# Finding the pressure that gives SnSe2 (CdI2 type) a chosen density

Let's find the pressure at which the density of SnSe2 (CdI2 type) hits 6.5 g/cm³, within 0.1 g/cm³. We use GPAW with PBE+D3(BJ) for each run. The list of possible settings is short: 0, 1, 2 and 4 GPa. Nothing outside that list can be run.

At 0 GPa, our first calculation comes out at 6.0 g/cm³.

The value so far is too low. We know that pressure raises the density, so the next setting should be on the side this points to. That is 2 GPa, and it gives 6.3 g/cm³.

The linear estimate from the last two runs is about 3.3 GPa. We take 4 GPa, the nearest setting we have, which gives 6.6 g/cm³.

That falls within the tolerance, so we are done.